# Determination of the pressure at which AlB3N4 (Imm2) attains a prescribed lattice parameter b

The aim is to identify the pressure for which the lattice parameter b of AlB3N4 (Imm2) equals 13.70 Å to within 0.05 Å. This is addressed by calculations with UPET at the PET-OMat-S+D3(BJ) level. The settings accessible to the calculations are restricted to 0, 0.5, 1, 1.5 and 2 GPa.

Starting at 1.5 GPa, the calculation yields 12.99 Å. The last value was found to be too low. This points to the side of 1 GPa, because pressure usually shortens the lattice parameters, and a value of 13.20 Å was obtained with that setting. A straight line through the last two results reaches the target at about -0.19 GPa. The nearest available setting, 0 GPa, gives 13.68 Å. The target value, 13.70 Å, is thus reached within the tolerance, and the search was stopped.